# AlBN2 (Pmm2): the pressure for a given mean nearest-neighbour distance

At which pressure does the mean nearest-neighbour distance of AlBN2 (Pmm2) reach 1.5365 Å, within 0.0005 Å? Calculations with rev-vdW-DF2 in VASP 6.6.1 answer this. Results can be obtained at 0, 2, 4, 6 and 8 GPa only.

The first run is at 0 GPa and gives 1.5398 Å.

So far the value is too high. It is known that pressure usually brings the atoms closer together. This points to 2 GPa as the next setting. The result is 1.5373 Å.

That moved toward the target but stopped short. A run further on, at 6 GPa, gives 1.5328 Å.

The target lies between the results at 2 GPa and 6 GPa. So the next run is at 4 GPa, between them. It gives 1.5350 Å.

The settings 2 GPa and 4 GPa are neighbours. The target 1.5365 Å lies between their results. Neither result is within the tolerance. The closest is 2 GPa, with 1.5373 Å. A straight line between the two results reaches 1.5365 Å at about 2.7 GPa.